We want the pressure at which CuO (rock salt) has a volume per atom of 8.881 Å³, to within 0.030 Å³. The runs use r2SCAN in VASP. The available settings are 0, 4, 8, 12 and 16 GPa. There are no runs at any other setting.

The first calculation, at 0 GPa, yields 9.210 Å³.
We know that pressure lowers the volume per atom. With the current value too high, that points to 4 GPa, and the run there gives 9.039 Å³.
Draw a straight line through the last two points: it hits the target near 7.7 GPa. We take 8 GPa, the closest setting, and get 8.884 Å³.
That meets the target of 8.881 Å³ within the tolerance, which ends the search.